For La2Zr2O7 (Fd-3m), which share of La replaced by Y gives a band gap of 3.4 eV, within 0.1 eV? We answer this with calculations in VASP, using r2SCAN. Only the settings 0, 25, 50, 75 and 100 % are available for calculation.

Starting at 25 %, we obtain 4.2 eV. The result exceeds the target, but it does not tell us which way to go. A second run at 0 % gives 4.5 eV. From the last two runs, a linear estimate places the target near 92 %. The run at 100 %, the nearest available, yields 3.4 eV. The value lies inside the tolerance, so the search finishes with three runs.